## Crystals of four elements: search by maximum zone-centre phonon frequency without LO shift

Which of the 15 crystals of four elements has a maximum zone-centre phonon frequency without LO shift of 181.5 cm⁻¹, to within 30.0 cm⁻¹? Calculations with SevenNet-0 in SevenNet 0.13.0 answer this, taking one candidate at a time.

Known mean atomic mass of the candidates:

\begin{tabular}{lr}
\hline
candidate & mean atomic mass (u) \\
\hline
Cs2ScTa2O8 (P4/mmm) & 62 \\
MgZnHg2Te4 (Pmm2) & 125 \\
TiNbRhMo (F-43m) & 85 \\
KZr2AlO6 (Amm2) & 34 \\
ZrTiGe2O6 (Pmm2) & 38 \\
Ba2NbSnO6 (P4/mmm) & 58 \\
LaYNi2O6 (P4/mmm) & 44 \\
LaLuSi2O7 (C2) & 44 \\
ScAl2GaSb4 (P4/mmm) & 82 \\
In2GeSnO7 (Cm) & 48 \\
Cu3TeS3Cl (R3m) & 56 \\
Mg3Zn2CdTe6 (Pm) & 90 \\
Y2SiGeO7 (Cm) & 36 \\
LaYAl2O6 (P-3m1) & 38 \\
ZrRuPb2O6 (C2/m) & 70 \\
\hline
\end{tabular}

Rule from earlier results, limited to crystals of four elements: a higher mean atomic mass mostly goes with a lower maximum zone-centre phonon frequency without LO shift. This rule guides the choice. Run 1: Ba2NbSnO6, 517.0 cm⁻¹. The result exceeds the target. The next candidate has a higher mean atomic mass: TiNbRhMo (85 u), giving 138.4 cm⁻¹. A linear estimate gives about 82 u for the mean atomic mass required. Among the candidates not yet calculated, ScAl2GaSb4 is closest at 82 u. Its result is 180.9 cm⁻¹. This is the crystal sought. The search is complete after three runs.